## Finding the biaxial strain in the (001) plane that gives Ta4NbN5 (Amm2) a target mean nearest-neighbour distance

This page tracks a search for the biaxial strain in the (001) plane that brings the mean nearest-neighbour distance of Ta4NbN5 (Amm2) to 2.199 Å within 0.002 Å, with each run done in VASP at the PBEsol level. The settings open to us are -3, -2, -1 and 0 %, and no runs are possible in between.

A first run at 0 % comes out at 2.213 Å.

Our current value is too high. Physics points the way here: stretching a crystal usually moves its atoms apart. Following that, we moved to −1 % and obtained 2.200 Å. The result is within the tolerance, which completes the search after two runs.